### Share of Ru replaced by Ag and the lattice parameter c of Ru6WMo (P-6m2)

The task is to find the share of Ru replaced by Ag that brings the lattice parameter c of Ru6WMo (P-6m2) to 4.3484 Å. A deviation of up to 0.0030 Å is accepted. We use r2SCAN in VASP. We can compute results at 0, 5.56, 8.33 and 16.67 %, and at no other setting.

The first run, at 5.56 %, gives 4.3541 Å. This value is too high. With only one run, the direction is open. A second run at 8.33 % gives 4.3609 Å. This moved away from the target. We turn to the other side, at 0 %. The result is 4.3388 Å. The search ends without a match. The settings 0 % and 5.56 % are neighbours, and the target of 4.3484 Å lies between their results. Neither result is within the tolerance. The closest is 5.56 %, with 4.3541 Å. A straight line between the two results reaches the target at about 3.5 %.